The aim is to find the biaxial strain in the (0001) plane at which the minimum direct gap of HgTe (P3_221) reaches 0.853 eV, within 0.010 eV. Calculations with HSE06 in PySCF are used to answer this. Structural relaxation was carried out in advance with PBEsol, and the values were calculated for those structures. Only the settings 0, +0.75, +1.5 and +2.25 % were available for the runs.

Starting from 0 %, the first result is 0.970 eV. The opening run sat at one end of the available settings, and the value it produced was too high. The remaining candidates all lie on one side, so +0.75 % comes next. Its result is 0.943 eV. The last step went in the right direction but not far enough, so the next run is at +1.5 %, further on. It gives 0.884 eV. Since the change was in the right direction but too small, the next calculation goes further, to +2.25 %, and gives 0.835 eV. Both neighbouring settings, +1.5 % and +2.25 %, miss the tolerance, although the target of 0.853 eV lies between their results. The search therefore reports +2.25 % as the closest, with 0.835 eV. Interpolating linearly between the two results gives an estimate of about +1.97 %.